**Search among crystals that contain boron for a given effective hole mass**

We screen 10 crystals that contain boron for an effective hole mass of 0.37 mₑ, within 0.02 mₑ, calculating one candidate after another with PBEsol in VASP. From earlier calculations, the candidates have the following minimum direct gaps.

```
candidate         minimum direct gap (eV)
Ga2BP3 (Imm2)                        1.03
AlGaBN3 (P3m1)                       3.30
Al2B3N5 (C2)                         3.67
Al3Ga2BN6 (P31m)                     3.37
Ga5BAs6 (Pmm2)                       0.51
Al2BAs2P (P3m1)                      0.60
B3AsP2 (I-4m2)                       0.97
B6Sb (R-3m)                          2.38
Nb3B3N8 (P-6)                        1.47
BPSe4 (I-4)                          1.48
```

In crystals that contain boron, earlier results link a larger minimum direct gap mostly to a larger effective hole mass. This trend guides which candidate comes next. The first candidate is Ga2BP3, with an effective hole mass of 0.24 mₑ. Too low, so we move to a larger minimum direct gap: BPSe4, with 1.48 eV, gives 0.37 mₑ. The result meets the target of 0.37 mₑ within tolerance, and the search ends with this crystal after two runs.